## Films that contain mercury with a desired ionisation energy

The target is an ionisation energy of 5.2 eV within 0.1 eV. Candidates are 9 films that contain mercury, calculated successively with PBEsol in VASP 6.6.1. From earlier calculations, the candidates have the following mean nearest-neighbour distances:

```
candidate          crystal structure    film  mean nearest-neighbour distance (Å)
ZnCdHgTe3(11-20)                P3m1   6.7 Å                                2.684
ZnHgS2(11-20)                    R3m   4.0 Å                                2.305
Mg3HgTe2S2(11-20)               P3m1   6.5 Å                                2.506
Zn3CdHgS5(11-20)                 R3m   7.8 Å                                2.329
MgHgO2(11-20)                   P3m1   6.7 Å                                1.987
Hg2SeS(010)                       Cm   4.3 Å                                2.478
CdHg2Te3(010)                   Imm2  20.8 Å                                2.793
ZnHgSeS(11-20)                   R3m   6.0 Å                                2.379
Be3HgSe2S2(11-20)                R3m   7.3 Å                                2.157
```

The choice is guided by earlier results for films that contain mercury: those with a larger mean nearest-neighbour distance mostly have a lower ionisation energy. First, ZnHgS2(11-20) is calculated: 5.9 eV. The result exceeds the target. Next is ZnCdHgTe3(11-20), with a larger mean nearest-neighbour distance of 2.684 Å, which yields 5.1 eV. This is the crystal sought, found after two runs.